# Tuning the mean nearest-neighbour distance of HfSiC2 (R3m) by biaxial strain in the (0001) plane

The aim is to find the biaxial strain in the (0001) plane that gives HfSiC2 (R3m) a mean nearest-neighbour distance of 1.962 Å, to within 0.001 Å. Runs with r2SCAN in GPAW settle the question. Runs are available only at the following settings: -2.4, -1.2, 0, +1.2 and +2.4 %.

The search starts at 0 %, which gives 1.969 Å. At this point the value is too high. We know that stretching a crystal usually moves its atoms apart. Following that, the next choice is −1.2 %, and the result is 1.962 Å. This result is close enough to the target of 1.962 Å, and the search stops after two runs.